We search among 10 crystals of space group R3 that contain silicon for one with a formation energy of -0.30 eV/atom. A difference of 0.06 eV/atom is allowed. Each candidate is calculated in turn with PBEsol in CP2K 2026.2.

Earlier calculations give the volume per atom of each candidate. The table below lists them.

```
candidate   volume per atom (Å³)
ZnCdSi2O6                  9.935
ZnCdSi2S6                 18.588
ZnCdSi2Se6                22.038
CoNi3Si4                  10.963
Co3RuSi3Ge                11.662
Co3IrSi4                  11.344
Co3RuSi4                  11.296
Cr3MoSi4                  12.542
Zn2SiSnO6                 10.068
Ni3RuSi3Ge                12.017
```

We choose the next candidate with a rule from earlier results. For crystals of space group R3 that contain silicon, the formation energy is mostly higher when the volume per atom is larger.

1. We begin with ZnCdSi2O6 and obtain -2.09 eV/atom.
2. The result is too low. A crystal with a larger volume per atom should help. We choose ZnCdSi2S6, at 18.588 Å³, and get -0.62 eV/atom.
3. This is too low. So we pick a crystal with a larger volume per atom: ZnCdSi2Se6, with 22.038 Å³. It gives -0.35 eV/atom.

So this is the crystal we were looking for.